**Se2C (rutile): adjusting the pressure to match a given lattice parameter c**

In this exercise we ask at which pressure the lattice parameter c of Se2C (rutile) reaches 5.72 Å, within 0.02 Å. We answer it with SCAN+rVV10 calculations in VASP 6.6.1. For this exercise, a calculation can be done at 0, 1.5, 3, 4.5 and 6 GPa, but not in between or beyond these values.

At 3 GPa, the first calculation gives 5.63 Å. The value so far is too low. Since pressure usually shortens the lattice parameters, the next setting should be 1.5 GPa. It gives 5.73 Å. That is within the tolerance of the target, so no further runs are needed.